Sought here is the biaxial strain in the (010) plane that gives Ni2Pd (Immm) a Fermi velocity of 2.56 ×10⁵ m/s within 0.01 ×10⁵ m/s. The values come from PBEsol in VASP. Sampling is restricted to -2, -1, 0, +1 and +2 %, with nothing in between.

At 0 %, the first run gives 2.47 ×10⁵ m/s. Since the value is too low and a single run cannot tell the direction, -2 % is tried next, giving 2.61 ×10⁵ m/s.

A straight line through the last two runs reaches the target at about -1.3 %. The nearest available setting, -1 %, gives 2.55 ×10⁵ m/s. This falls within the tolerance, so the search for 2.56 ×10⁵ m/s ends with three runs.